The objective is to find, among 12 films that contain zinc, a crystal whose surface energy is 1.20 J/m² within 0.08 J/m². Each candidate is calculated separately with MACE-MPA-0 in MACE. The following table summarises the mean nearest-neighbour distance of the candidates, taken from earlier calculations.

\begin{tabular}{lrrr}
\hline
candidate & crystal structure & film & mean nearest-neighbour distance (Å) \\
\hline
ZnSiN2(11-20) & R3m & 4.6 Å & 1.750 \\
MnZnTe2(10-10) & P-3m1 & 7.1 Å & 2.767 \\
Zn2CdS3(100) & I-4m2 & 7.9 Å & 2.355 \\
ZnCuS2(010) & Pmc2\_1 & 6.5 Å & 2.264 \\
Mg2ZnCdO4(010) & Amm2 & 8.0 Å & 1.956 \\
Mg4Zn3O7(100) & C2/m & 9.5 Å & 2.049 \\
MgZnSe2(10-10) & R-3m & 5.5 Å & 2.443 \\
Zn2SiO4(010) & Pbam & 14.0 Å & 1.860 \\
MgZn3O4(010) & Amm2 & 7.8 Å & 1.921 \\
ZnS(11-20) & P6\_3mc & 9.6 Å & 2.313 \\
ZnTe(110) & zinc blende & 8.7 Å & 2.637 \\
ZnPb(110) & CsCl type & 7.8 Å & 3.140 \\
\hline
\end{tabular}

Previous results for films that contain zinc suggest that a larger mean nearest-neighbour distance is mostly accompanied by a lower surface energy. The next candidate is chosen on this basis.

A first calculation, for MnZnTe2(10-10), gives 0.17 J/m². The result lies below the target, so ZnCuS2(010) is taken next because of its smaller mean nearest-neighbour distance of 2.264 Å. It gives 0.37 J/m². To raise the result, the next crystal has a smaller mean nearest-neighbour distance: Zn2SiO4(010), at 1.860 Å. Its calculation gives 0.83 J/m². Since the result falls short of the target, the next candidate should have a smaller mean nearest-neighbour distance. This is ZnSiN2(11-20) (1.750 Å), which gives 1.23 J/m². The crystal sought has thus been found after four runs.